The task is to find, among 10 point defects in crystals that contain selenium, a crystal with a change in volume per atom of -3.5 %, within 0.1 %. Candidates are calculated one at a time with r2SCAN+D3(BJ) in GPAW. The distance to the site's neighbours of each candidate is known from earlier calculations and is listed below.

| candidate | crystal structure | defect | mean distance to neighbours (Å) |
|---|---|---|---|
| WMoSe2S2 | Pm | 25% P | 2.40 |
| Mo2Se3S | P3m1 | I-doped, cell of 24 atoms | 2.79 |
| SnSeS | P2_1/m | I-doped, cell of 24 atoms | 3.04 |
| Se | P3_121 | P-doped, cell of 27 atoms | 2.28 |
| ZrSnSe4 | P-3m1 | In-doped, cell of 24 atoms | 2.74 |
| TiSnSe4 | P3m1 | Sb-doped, cell of 24 atoms | 2.82 |
| Ta2Se | P4/nmm | P-doped, cell of 24 atoms | 2.57 |
| HfSe2 | CdI2 type | As-doped, cell of 27 atoms | 2.64 |
| Ga4Se3S | P3m1 | 6.25% Si | 2.38 |
| Ga4TeSe2S | P3m1 | Sb-doped, cell of 32 atoms | 2.60 |

The choice of candidates follows a trend seen in earlier results for point defects in crystals that contain selenium, where a larger distance to the site's neighbours mostly goes with a larger change in volume per atom.

For I-doped Mo2Se3S, the first candidate, the change in volume per atom comes out as 1.8 %. This is above the target, so the next candidate has a smaller distance to the site's neighbours: P-doped Se, with a distance to the site's neighbours of 2.28 Å. It gives -3.4 %. P-doped Se meets the target with -3.4 %, after two runs.